Our question is which of 11 crystals that contain zinc has a band gap equal to 2.406 eV, within a tolerance of 0.090 eV. We answer it by calculating one candidate at a time, with mBJ in VASP 6.6.1. The geometry of each crystal was fixed in advance by a relaxation with PBEsol. Before we begin, we collect the known values of mean atomic mass for all candidates in a table.

| candidate | mean atomic mass (u) |
|---|---|
| Zn2CdSnO4 (Imm2) | 53 |
| ZnSnAsP (I2_12_12_1) | 72 |
| Rb2MgZnF6 (P4/mmm) | 37 |
| MgZn2CdO4 (Cm) | 41 |
| ZnGeN2 (R-3m) | 42 |
| LiZnPSe4 (I-4) | 60 |
| Zn3HgSeS3 (P3m1) | 71 |
| ZnSnSe2 (Pm) | 86 |
| ZnHgSiSe2S2 (P-4) | 74 |
| ZnSe (R3m) | 72 |
| Zn3CdS4 (P-43m) | 55 |

Among crystals that contain zinc, a higher mean atomic mass has mostly gone together with a smaller band gap in earlier results. This helps us decide which candidate to try next.

1. A first calculation is made for ZnHgSiSe2S2. The result is 1.945 eV.
2. Since the value is too low, the next candidate should have a lower mean atomic mass. We take Zn3HgSeS3 (71 u) and find 2.116 eV.
3. The result falls short of the target. Following the rule of thumb, we move to a lower mean atomic mass and calculate LiZnPSe4, whose mean atomic mass is 60 u. The result is 2.249 eV.
4. Assuming a straight line through the two most recent points, the target should correspond to a mean atomic mass of about 47 u. We therefore calculate ZnGeN2, whose mean atomic mass of 42 u is closest, and obtain 2.244 eV.
5. Against our expectation, ZnGeN2 takes us further from the target. Evidently the mean atomic mass does not determine the result on its own. Since the value is too low, the next candidate should have a lower mean atomic mass. We take MgZn2CdO4 (41 u) and find 2.424 eV.

This is the crystal we were looking for, and the search ends here after five runs.